### The effective hole mass of crystals of space group P3m1 and the search for a set value

Which of 8 crystals of space group P3m1 has an effective hole mass of 0.34 mₑ, within 0.02 mₑ? We calculate the effective hole mass with RPBE in VASP, one candidate at a time. Each candidate's band gap has been calculated before. The values are listed below.

| candidate | band gap (eV) |
|---|---|
| Zn2TeSe | 0.5 |
| ZrSiC2 | 0.7 |
| B2PN | 0.6 |
| AlBP2 | 0.6 |
| HfSiC2 | 0.8 |
| GaBSbP | 0.7 |
| AlBSbP | 0.7 |
| AlBN2 | 4.3 |

We use a trend from earlier results. In crystals of space group P3m1, the effective hole mass is mostly larger when the band gap is larger. First candidate: Zn2TeSe. Result: 0.21 mₑ. Since the result is too low, we choose a crystal with a larger band gap. This is HfSiC2, at 0.8 eV. Its result is 0.89 mₑ. This is too high. So the next crystal should have a smaller band gap. We take B2PN, with band gap 0.6 eV. It gives 0.33 mₑ. So the search ends with this crystal, close enough to 0.34 mₑ.